# A target volume per atom among crystals that contain lead

Among 13 crystals that contain lead, one with a volume per atom of 18.7 Å³, within 0.7 Å³, is wanted. Calculations with PET-MAD-S 1.6 in UPET 0.3.1 treat one candidate at a time. For each candidate, the mean atomic mass is known in advance, as listed below.

```
candidate    structure  mean atomic mass (u)
CdPbTe2           P3m1                 143.7
PtPb3S8           R-3m                  89.4
Pb4Te2SeS         Pmm2                 149.4
ZnCdPb2As4         I-4                 111.5
WPbO4           I4_1/a                  75.8
OsPb             P2_13                 198.7
MgPb2TeSe2       P-3m1                 120.7
Pb2C              Imma                 142.1
In2PbO4           Ama2                  71.5
Ca2Si3Pb3        P-4m2                  98.3
Cd3Pb3Se4S2       P4mm                 111.6
SnPbO3            Amm2                  74.8
PbC            WC type                 109.6
```

The choice is guided by a trend seen in earlier results for crystals that contain lead. In these, the volume per atom is mostly larger where the mean atomic mass is higher.

The first candidate is CdPbTe2. Its volume per atom comes out as 40.9 Å³. Since the value is too high, the next candidate should have a lower mean atomic mass. For In2PbO4 (71.5 u), the result is 18.3 Å³. With this result the target is met within the tolerance. This crystal is the answer, and the search took two runs.